**Finding the pressure that gives SiO2 (Pa-3) the wanted mean nearest-neighbour distance**

Using r2SCAN in the unnamed code, we looked for the pressure at which the mean nearest-neighbour distance of SiO2 (Pa-3) comes to 1.813 Å, allowing a deviation of 0.001 Å. The available runs are restricted to 0, 1.5, 3 and 6 GPa, and intermediate settings were not computed.

A first calculation at 6 GPa yields 1.806 Å.

So far the result is too low. Because pressure usually brings the atoms closer together, the search continued with 1.5 GPa and obtained 1.813 Å. This is within the tolerance, which ends the search after two runs.